**Tuning the mean nearest-neighbour distance of Pt4SeS7 (single layer) by biaxial strain in its plane**

The biaxial strain in its plane at which Pt4SeS7 (single layer) has a mean nearest-neighbour distance of 2.410 Å (tolerance 0.001 Å) is determined from a series of MACE-MPA-0 calculations with MACE. Calculations are available only at 0, +0.5, +1 and +2 %.

An initial calculation at 0 % gives 2.406 Å. The result is too low. The next setting, +0.5 %, was taken on the side indicated by the fact that stretching a crystal usually moves its atoms apart. It gave 2.409 Å. This is within the tolerance of the target, and the search ends.